### A target effective hole mass among crystals that contain gallium

This workflow searches 13 crystals that contain gallium for one whose effective hole mass equals 0.35 mₑ to within 0.02 mₑ, calculating candidates one after another with r2SCAN+D3(BJ) in VASP 6.6.1. These calculations start from structures relaxed in a preceding step with PBE+D3(BJ).

Each candidate's band gap has been calculated before, and the table below summarizes these results.

| candidate | structure | band gap (eV) |
|---|---|---|
| Al2Ga5InSe8 | P3m1 | 1.3 |
| Ga4Tl4Se5S3 | P3m1 | 0.3 |
| GaInSe2 | P-3m1 | 0.9 |
| Al2Ga5InTe8 | P3m1 | 0.4 |
| GaBAsN | P-6m2 | 0.9 |
| Ga3InSeS3 | P3m1 | 1.6 |
| AlGaBN3 | P6_3mc | 1.9 |
| Ga3InSe3S | P3m1 | 1.2 |
| GaInSeS | R3m | 1.2 |
| Al2Ga5InS8 | P3m1 | 1.5 |
| Al2GaBN4 | Pmm2 | 2.4 |
| Ga2TeSe | P3m1 | 0.7 |
| GaInSeS | P6_3mc | 1.0 |

Earlier results for crystals that contain gallium indicate that a larger band gap mostly goes with a larger effective hole mass, and the workflow uses this to choose among the candidates.

For Ga3InSeS3, the first crystal calculated, the effective hole mass is 0.38 mₑ.

This is too high, so the next candidate should have a smaller band gap. The choice is Al2Ga5InS8, whose band gap is 1.5 eV, and it gives 0.67 mₑ.

Here the rule of thumb fails: Al2Ga5InS8 moves the result away from the target, showing that the band gap alone does not determine it. The workflow continues with another candidate. Since the result lies above the target, a crystal with a smaller band gap is taken next: GaInSeS (P6_3mc), at 1.0 eV, which gives 0.30 mₑ.

Since the result lies below the target, a crystal with a larger band gap is taken next: GaInSeS (R3m), at 1.2 eV, which gives 0.29 mₑ.

Contrary to the rule of thumb, GaInSeS (R3m) lands further from the target, so the band gap cannot be the only factor. The search goes on. With the last result too low, Al2Ga5InSe8 is chosen next for its larger band gap of 1.3 eV. Its calculation gives 0.36 mₑ.

The result matches the target of 0.35 mₑ within the tolerance, so the search stops with this crystal.